A value of the pressure is sought for which GeSn2N4 (I-42d) has a volume per atom of 12.30 Å³, within 0.09 Å³. The volume per atom is calculated with r2SCAN+rVV10 using the unnamed plane-wave code. Calculations are available only at the settings 0, 4, 8 and 16 GPa.

A first calculation is made at 0 GPa, with the result 13.24 Å³.

The current value being too high, the next setting is taken on the side indicated by the fact that pressure lowers the volume per atom. At 4 GPa, 12.28 Å³ is found. The tolerance is met, and no further runs are needed. In all, two runs were made.